We want the minimum direct gap of GaAlN2 (P4/mmm) to be 3.0 eV, within 0.1 eV, and vary the pressure to get there. The calculations use LDA in Quantum ESPRESSO 7.5. Possible runs are restricted to the settings 0, 5, 10 and 20 GPa.

The first run, at 0 GPa, gives 2.3 eV. Next run: 10 GPa, which gives 2.7 eV. It was chosen because the first run used a setting at one end of the range and gave too low a value, so all remaining candidates lie on one side. The linear estimate from the last two runs is about 17.5 GPa. The nearest setting that can be used is 20 GPa. It gives 3.0 eV. With this, the target 3.0 eV is met within the tolerance. The search is complete.

All runs from this search are collected below in the order they were carried out.

| pressure (GPa) | minimum direct gap (eV) |
|---|---|
| 0 | 2.3 |
| 10 | 2.7 |
| 20 | 3.0 |